We want to find the biaxial strain in the (0001) plane that brings the mean nearest-neighbour distance of MgGeN2 (P3m1) to 1.878 Å, give or take 0.001 Å, using WC in GPAW. Runs can be done at -0.8, 0, +0.8 and +1.6 %, but not at any setting in between or beyond.

The first run, at 0 %, gives 1.884 Å.

The current result is too high. Given that stretching a crystal usually moves its atoms apart, the setting -0.8 % is the sensible next step, and it yields 1.878 Å. This lies within the tolerance, and we stop here after two runs.